### Share of Si replaced by Zr needed for a chosen lattice parameter a in SiC (wurtzite)

We look for the share of Si replaced by Zr at which SiC (wurtzite) has a lattice parameter a of 3.7287 Å, within 0.0400 Å. The runs use PET-OMat-S in UPET. Calculations exist for 0, 12.5, 50, 75 and 100 % and for no other settings.

Starting at 100 % yields 3.8923 Å. After a first run at the end of the range that came out too high, only one direction is left. 75 % gives 3.7047 Å. That is close enough to 3.7287 Å. The search stops after two runs.